We want to find the strain along [001] under uniaxial stress at which V2W3 (C2/m) has a volume per atom of 14.69 Å³, give or take 0.01 Å³. To do so, we run calculations with PBEsol in Quantum ESPRESSO. It helps to keep in mind that the calculations cover just 0, +1.2, +2.4 and +3.6 %, and nothing beyond these settings.

We begin at 0 %, which gives 14.62 Å³. It is known that stretching a crystal usually gives it more volume. Because the result obtained so far is too low, the next run uses +2.4 %, and it yields 14.72 Å³.

A linear estimate from the last two runs puts the target near +1.7 %. The nearest setting we can use is +1.2 %, and it yields 14.67 Å³. No available setting hits the target. The neighbouring settings +1.2 % and +2.4 % bracket 14.69 Å³, yet both results miss it by more than the tolerance allows. The nearest is +1.2 %, which gives 14.67 Å³, and a linear estimate between them places the target at roughly +1.7 %.